On the pressure required for a prescribed lattice parameter a of FeC5O5 (C2/c)

At which pressure does the lattice parameter a of FeC5O5 (C2/c) attain 11.171 Å, within a tolerance of 0.020 Å? This question is addressed by r2SCAN+D3(BJ) calculations in the unnamed plane-wave code. Calculations could be carried out only at 0, 0.5, 1 and 1.5 GPa.

At 0 GPa, the first result is 11.520 Å. The value obtained so far is too high. Since pressure usually shortens the lattice parameters, the next run used 1 GPa, which gave 11.258 Å.

A linear estimate from the last two runs gives about 1.33 GPa. The nearest setting that can be used is 1.5 GPa, yielding 11.169 Å. With this result inside the tolerance, the search is complete after three runs in total.